Which of 8 crystals of space group Pmm2 has an effective electron mass of 0.51 mₑ, to within 0.01 mₑ? Calculations with LDA in CP2K 2026.2, one candidate at a time, answer this. Structures were not relaxed in these runs but taken from a prior relaxation with rev-vdW-DF2.

The table below lists the minimum direct gap for each candidate, taken from earlier calculations.

| candidate | minimum direct gap (eV) |
|---|---|
| AlBP2 | 0.761 |
| In3B5N8 | 0.376 |
| SiH5CBrN2Cl2 | 1.129 |
| Al2GaBN4 | 2.212 |
| Al3B5As8 | 0.879 |
| AlBN2 | 2.857 |
| Al3B5P8 | 0.955 |
| Y2GaBN4 | 0.382 |

Earlier results for crystals of space group Pmm2 show that those with a larger minimum direct gap mostly have a larger effective electron mass, which guides the choice. The search begins with SiH5CBrN2Cl2, giving 0.28 mₑ. This is below the target, so we move to a crystal with a larger minimum direct gap, namely AlBN2 (2.857 eV), which gives 0.50 mₑ. The result meets the target of 0.51 mₑ, so this is the crystal we wanted.